### Search among crystals that contain magnesium for a target mean nearest-neighbour distance

Runs with MACE-MPA-0 in MACE 0.3.16 are used to find a crystal with a mean nearest-neighbour distance of 2.90 Å, within 0.03 Å. There are 15 crystals that contain magnesium to choose from, and they are calculated one at a time. The following table gives the mean atomic mass of each candidate, known beforehand.

```
candidate           mean atomic mass (u)
Mg6CdS7 (R-3m)                     34.48
MgZrO3 (R3c)                       32.71
CaMg3O4 (Pm-3m)                    22.12
Mg2ScBiO6 (P4/mmm)                 39.85
MgCr2S4 (spinel)                   36.65
K2MgGeO4 (F-43m)                   29.89
MgCuO2 (Ama2)                      29.96
Mg3Pd3P4 (P-43m)                   51.61
Mg5HgO6 (P4/mmm)                   34.84
MgZnAl4O8 (F-43m)                  23.26
Mg2HfSnO6 (R3)                     44.18
MgSnO3 (R32)                       38.20
MgZn2Cd2Te5 (C2/m)                101.79
Mg6ZnGeSe8 (C2/m)                  57.23
MgCuO2 (R3m)                       29.96
```

Among crystals that contain magnesium, a higher mean atomic mass mostly goes with a larger mean nearest-neighbour distance. The search uses this to pick candidates.

The first run is for MgCuO2 (R3m). It gives 1.97 Å.

The target is higher than this. A higher mean atomic mass is needed. MgZn2Cd2Te5, with 101.79 u, yields 2.89 Å.

This value is close enough to the target. No further crystal is checked.